This search covers 9 single layers. The target is a band gap of 3.146 eV, within 0.050 eV. TPSS calculations in VASP are run for one candidate at a time.

The candidates and their mean nearest-neighbour distances, known from earlier calculations, are shown in the table below.

```
candidate  mean nearest-neighbour distance (Å)
GaInTe2                                   2.71
Sn3TeSeS4                                 2.63
CdSn5O6                                   2.18
NiF2                                      2.03
NiI2                                      2.74
NiBr2                                     2.55
Al3BN4                                    1.62
MnBi2Te4                                  3.00
NiCl2                                     2.40
```

Earlier results for single layers show that those with a larger mean nearest-neighbour distance mostly have a smaller band gap. This trend guides the choice of candidates.

The first candidate is NiF2. Its band gap comes out as 2.064 eV. This is too low. A crystal with a smaller mean nearest-neighbour distance is next: Al3BN4, with 1.62 Å. It gives 3.134 eV. This crystal fulfils the target of 3.146 eV. The search is complete.